Sought is the one among 8 crystals that contain copper whose minimum direct gap equals 0.170 eV within 0.040 eV. Each candidate is calculated in turn with r2SCAN using VASP 6.6.1. The table below lists the formation energy of each candidate, taken from earlier calculations.

```
candidate           formation energy (eV/atom)
NbCuO3 (R-3)                           -2.1243
AlInCu2Se4 (P-3m1)                     -0.4655
CuBiO2 (Pma2)                          -0.7710
CuAgHgSiS4 (I-4)                       -0.4577
AlCuS2 (R3m)                           -0.8648
CdCu2WO4 (I4mm)                        -0.9392
CdCu2GeSe4 (I-42m)                     -0.4199
CdCu2GeSe2S2 (C2)                      -0.4715
```

Earlier results for crystals that contain copper show that those with a higher formation energy mostly have a smaller minimum direct gap. This guides the choice of candidates.

First comes NbCuO3, whose minimum direct gap comes out as 1.308 eV. Too high. Moving to a higher formation energy, the next choice is AlCuS2 (-0.8648 eV/atom), which yields 0.237 eV. Linear estimate from the last two results: a formation energy of about -0.7860 eV/atom. Nearest among those left is CuBiO2 with -0.7710 eV/atom. Its result is 1.248 eV. Against the rule of thumb, CuBiO2 moved the result away from the target. Clearly the formation energy is not the only factor, and the search goes on. For CdCu2GeSe4, chosen for its higher formation energy of -0.4199 eV/atom after a result that was too high, the calculation gives 0.154 eV. That is close enough to 0.170 eV, so the search stops after four runs.